At which pressure does the mean nearest-neighbour distance of LiAlSn2P4 (I-4) reach 2.398 Å, within 0.004 Å? PET-OMat-S calculations in UPET 0.3.1 answer this. Calculations are available only at 0, 1.5, 3 and 6 GPa.

The first run, at 0 GPa, gives 2.439 Å.

The current result is too high, and pressure usually brings the atoms closer together. The search therefore moves to 3 GPa. This gives 2.397 Å.

This satisfies the tolerance. No more settings are tried.

The runs, interpolated, place exactly 2.398 Å near 2.93 GPa.